Using PBEsol in VASP 6.6.1, we calculate the work function of 9 films with (001) faces that contain arsenic one by one until one reaches 3.678 eV within 0.080 eV.

For each candidate, the mean nearest-neighbour distance from earlier calculations is listed below.

| candidate | crystal structure | film | mean nearest-neighbour distance (Å) |
|---|---|---|---|
| IrAs2(001) | P2_1/c | 8.5 Å | 2.3841 |
| AlGa2As3(001) | – | 8 Å, Ga at the surface | 2.6116 |
| Pt2SbAs3(001) | – | 11 Å, Sb at the surface | 2.5160 |
| AlIn2As3(001) | – | 8 Å, In at the surface | 2.6279 |
| Na2CdFeAs2(001) | P-4m2 | 7.2 Å | 2.7788 |
| BaNi2As2(001) | C2/m | 3.9 Å | 2.4296 |
| AlAs(001) | – | 8 Å, Al at the surface | 2.5747 |
| LiCoAs(001) | P4/nmm | 18.2 Å | 2.4331 |
| Y2Al3BiAs(001) | – | 14 Å, Bi at the surface | 2.7972 |

Earlier results for films with (001) faces that contain arsenic show that those with a larger mean nearest-neighbour distance mostly have a smaller work function. This guides the choice.

1. Run 1, Na2CdFeAs2(001): 2.340 eV.
2. Below target. The next candidate, AlAs(001), has a smaller mean nearest-neighbour distance of 2.5747 Å and gives 4.844 eV.
3. A linear estimate from the last two results places the target near a mean nearest-neighbour distance of 2.6697 Å. The closest remaining candidate is AlIn2As3(001), at 2.6279 Å, which gives 4.388 eV.

The search has ended without a match. The results so far and the search rule put the wanted mean nearest-neighbour distance between 2.6279 Å and 2.7788 Å, but no untried candidate falls in that range. The closest result came from AlIn2As3(001), with 4.388 eV.